## Searching crystals of space group R3 for a chosen formation energy

The task is to pick from 14 crystals of space group R3 the one whose formation energy is −1.34 eV/atom, to within 0.10 eV/atom. Each candidate in turn is calculated with PBE, using VASP. The table below shows the volume per atom of each candidate, as found in earlier calculations.

| candidate | volume per atom (Å³) |
|---|---|
| GdAl2GaO6 | 10.4 |
| MgTi2MnO6 | 10.7 |
| LuAl6GaO12 | 9.5 |
| NaNb2HO6 | 12.3 |
| VCo3Si3Ge | 12.1 |
| TiCr3O6 | 10.0 |
| ScHfTiCuO6 | 11.8 |
| YScAl2O6 | 10.9 |
| Ir4Si3Ge | 13.9 |
| Al2GaInSe6 | 22.8 |
| InFeBi2O6 | 14.0 |
| NaNbWO6 | 13.2 |
| BaCo2SbAsO8 | 14.5 |
| LaYAlGaO6 | 11.4 |

Among crystals of space group R3, those with a larger volume per atom mostly have a higher formation energy, according to earlier results. The search follows this.

1. We start with YScAl2O6, which gives −3.21 eV/atom.
2. The value is too low. Next comes BaCo2SbAsO8, whose volume per atom is larger, at 14.5 Å³. It gives −1.39 eV/atom.

That matches the target of −1.34 eV/atom. The search ends here.